This section finds the biaxial strain in the (0001) plane that gives ZnS (R3m) a band gap of 2.66 eV. The tolerance is 0.01 eV. AM05+U calculations in VASP are used. Calculations can be done at -0.8, 0, +0.8 and +1.6 % only.

At -0.8 %, the first run gives 2.71 eV. The first run was at an end of the available range, and the result came out too high. This leaves settings on one side only. The next choice is +0.8 %, which gives 2.65 eV. This is within the tolerance, so the search ends. For exactly 2.66 eV, interpolation between runs gives a setting of about +0.533 %.